**Search over pressure for a target mean nearest-neighbour distance of VO (I4/mmm)**

The aim is a mean nearest-neighbour distance of 2.1037 Å for VO (I4/mmm), within 0.0010 Å, and the pressure needed for it is determined by calculation (PBE, Quantum ESPRESSO 7.5). For this question, results can be obtained at 0, 2, 4 and 8 GPa only.

A first run was made at 2 GPa, giving 2.1226 Å.

It is known that pressure usually brings the atoms closer together. As the current value is too high, 8 GPa is chosen for the next run, and a value of 2.1030 Å is obtained.

The value is accepted, since it falls within the tolerance of the target. The search ends after two runs.

From interpolation between the runs, exactly 2.1037 Å is estimated to occur at about 7.79 GPa.